We look for a crystal among 12 crystals that contain nitrogen whose band gap is 1.256 eV, to within 0.100 eV. Candidates are calculated one by one with mBJ in VASP. The atomic positions and cell shapes were taken from a prior relaxation with PBE. The table below gives the mean atomic mass of every candidate, which is known beforehand.

| candidate | structure | mean atomic mass (u) |
|---|---|---|
| Si3N4 | I-43d | 20.04 |
| Zr3Si3N8 | R-3m | 33.57 |
| Al5GaN6 | P31m | 24.06 |
| Si2GeN4 | P2_1/m | 26.40 |
| ZrSi4GeN8 | P1 | 27.73 |
| Al2InBN4 | Pm | 29.45 |
| YSc2GaN4 | P4/mmm | 38.07 |
| MgSiN2 | P3m1 | 20.10 |
| YScIn2N4 | C2/m | 52.44 |
| YSc4GaN6 | P2/m | 35.21 |
| YAl2InN4 | Pm | 39.21 |
| YAl2N3 | Immm | 30.82 |

The choice is guided by what earlier results show for crystals that contain nitrogen: where the mean atomic mass is higher, the band gap is mostly smaller.

Starting with Zr3Si3N8, we obtain 1.951 eV. Since the result exceeds the target, the next choice is YSc2GaN4, whose mean atomic mass of 38.07 u is higher. It yields 1.256 eV. This is the crystal we were looking for, and the search ends here.